This section searches for the biaxial strain in the (0001) plane that brings the volume per atom of CoNiCu2 (P3m1) to 11.120 Å³, within 0.020 Å³. All runs use EAM in LAMMPS. Only the settings -2.4, -1.6, -0.8 and 0 % are open to us for calculations.

At 0 %, our first run yields 11.523 Å³.

The current value is too high, and stretching a crystal usually gives it more volume. The next setting is therefore -1.6 %. It returns 11.248 Å³.

A linear estimate from the last two points puts the target at about -2.34 %. The closest setting available is -2.4 %, and it yields 11.110 Å³.

We reach the target at -2.4 %, with a result of 11.110 Å³, after three runs.

To keep track of the steps, the table below sets out every run in the order in which it happens.

| strain (%) | volume per atom (Å³) |
|---|---|
| 0 | 11.523 |
| -1.6 | 11.248 |
| -2.4 | 11.110 |